The task is to find the biaxial strain in the (100) plane at which ReMoSe2S2 (Cm) has a density of states near the Fermi level of 0.45 states/eV per atom. A result within 0.01 states/eV per atom counts. We use optB88-vdW in CP2K 2026.2. Keep in mind where the structures come from. They were relaxed earlier with PBE+D3(BJ). Keep in mind that we cannot pick any setting we like. Runs exist for 0, +1, +2 and +3 % and nothing else.

First try: 0 %. This gives 0.41 states/eV per atom.

The first run sat at the edge of the available settings. Its result was too low, so every remaining candidate lies on one side. We try +1 % and get 0.45 states/eV per atom. This is close enough. At +1 % we get 0.45 states/eV per atom, which meets the target. We needed two runs.